At which strain along [100] under uniaxial stress does the density of Zr2Hf3CrN6 (P2/m) reach 10.305 g/cm³, within 0.006 g/cm³? Calculations with PET-OMat-S in UPET answer this. We can compute results at -1, 0, +1 and +2 %, and at no other setting.

At 0 %, the first run yields 10.384 g/cm³. A value that is too high calls for a change of setting. Since stretching a crystal usually lowers its density, the change went toward +1 %. This gave 10.345 g/cm³. A linear estimate from the last two runs points to about +2.0 %. We run the closest setting, +2 %, and get 10.303 g/cm³. The value falls within the tolerance. The search took three runs in all.